A numerical search through crystals that contain europium for a wanted density

I want to find, among 14 crystals that contain europium, one with a density of 8.9 g/cm³, within 0.3 g/cm³. I compute the candidates one after another with r2SCAN in the unnamed plane-wave code. Known beforehand is the mean atomic mass of each candidate, as listed here:

| candidate | mean atomic mass (u) |
|---|---|
| Eu2MnCrBi4 (Imm2) | 155.85 |
| EuSi3 (Cu3Au type) | 59.05 |
| EuBi3 (P4/mmm) | 194.72 |
| EuTiO3 (I4/mcm) | 49.56 |
| KEuCu5Pd5 (Cmm2) | 86.74 |
| SrEuCuO4 (I4mm) | 52.45 |
| Eu2TeS (P4/mmm) | 115.90 |
| CaEu (WC type) | 96.02 |
| La3Eu3Ga2O10 (Fmm2) | 65.11 |
| EuPb3 (P4/mmm) | 193.39 |
| EuOs4Sb12 (Im-3) | 139.65 |
| KEuAg5Pd5 (Cmm2) | 105.21 |
| NaEuInHg (P4/nmm) | 122.59 |
| Sr3EuSi8 (R32) | 53.29 |

I guide the choice by a trend seen in earlier results for crystals that contain europium: those with a higher mean atomic mass mostly have a higher density. I start with EuPb3. Its density comes out as 10.7 g/cm³. The value is above the target. I move to Eu2MnCrBi4, whose mean atomic mass is lower (155.85 u), and obtain 9.1 g/cm³. With this crystal the target is met, and I end the search after two runs.